The aim was to find, among 11 crystals of two elements, one whose volume per atom is 9.603 Å³ to within 0.600 Å³, calculating candidates one after another with revPBE+D3(BJ) in CP2K 2026.2.

The mean atomic mass, already known for every candidate, is listed below.

| candidate | structure | mean atomic mass (u) |
|---|---|---|
| CdSe | zinc blende | 95.69 |
| LaH2 | fluorite | 46.98 |
| SrS | rock salt | 59.84 |
| GaN | wurtzite | 41.87 |
| CdS | wurtzite | 72.23 |
| ZnSe | zinc blende | 72.18 |
| In2O | Pn-3m | 81.88 |
| GeO2 | Ima2 | 34.88 |
| LaCl3 | P6_3/m | 61.31 |
| CO2 | Ima2 | 14.67 |
| CdS | rock salt | 72.23 |

The choice is guided by earlier results for crystals of two elements, in which a higher mean atomic mass mostly came with a larger volume per atom. We started with GeO2, which gives 18.827 Å³. The result exceeds the target, so the next choice was CO2, with its lower mean atomic mass of 14.67 u. It gives 9.405 Å³. That is close enough to the target, 9.603 Å³, and the search ends with this crystal after two runs.